The target is a maximum zone-centre phonon frequency without LO shift of 635.92 cm⁻¹, within 20.00 cm⁻¹, among 14 crystals that contain ruthenium. Each candidate is calculated in turn with SevenNet-l3i5, using SevenNet 0.13.0. The table lists the candidates with their known mean atomic masses.

```
candidate     structure  mean atomic mass (u)
MnRu2Si         Heusler                  71.3
CoNiRu2            P2/m                  79.9
TiNb3Ru5W            Pm                 101.6
Al2NiRu            P2_1                  53.4
KRu2BiO6           Imm2                  54.6
TaRuPb2O6         Fm-3m                  79.2
CoNiPtRu           Pmmm                 103.4
Co2Ni2RuSi10        R3m                  41.1
NiPd2RuSi4           Pm                  60.6
ZrRuN            P4/nmm                  68.8
RuGe3O8            Immm                  37.2
Sr2RuSnO6          I4/m                  49.1
KRu2BiO6         P4/mmm                  54.6
AlCuRu2           I-4m2                  73.2
```

Among crystals that contain ruthenium, a higher mean atomic mass has mostly gone with a lower maximum zone-centre phonon frequency without LO shift in earlier results, and the search uses this to choose.

Starting with AlCuRu2 gives 289.62 cm⁻¹.

Since the result falls short of the target, Co2Ni2RuSi10 follows, its mean atomic mass being lower at 41.1 u. The result is 439.30 cm⁻¹.

With the result too low, RuGe3O8 is chosen for its lower mean atomic mass of 37.2 u. It returns 764.94 cm⁻¹.

Search outcome: based on the results so far and the rule that guided the search, the wanted crystal should have a mean atomic mass between 37.2 u and 41.1 u. None of the untried candidates falls in that range. The closest result was that of RuGe3O8, at 764.94 cm⁻¹.